The question is at which biaxial strain in the (001) plane the in-plane stress of LaAl2BiO6 (I-42m) reaches -4.408 GPa, within 0.400 GPa. I answer it with CHGNet 0.3.0 calculations in the chgnet package. The settings open to me are -1.5, -0.75, +0.75 and +1.5 %. Nothing in between can be run.

At +1.5 % the result is 3.581 GPa. Status: the value is too high. From physics, more stretching needs more tensile stress. I therefore ran -0.75 % next, which returned -2.283 GPa. A linear estimate from the last two points puts the target near -1.57 %. I ran the closest setting, -1.5 %, and got -4.445 GPa. That is within tolerance, so I stopped there.